The question is at which biaxial strain in the (0001) plane the density of Sc (R-3m) reaches 3.19 g/cm³, within 0.01 g/cm³. It is answered by PBEsol calculations in SIESTA 5.4.2. No settings other than -1, 0, +1 and +2 % are accessible for the runs.

At 0 %, a value of 3.15 g/cm³ is found in the first run. It is known that stretching a crystal usually lowers its density. With the current value too low, the search was therefore moved to -1 %, which gave 3.19 g/cm³. With this, the target of 3.19 g/cm³ is met within the tolerance, and the search is ended.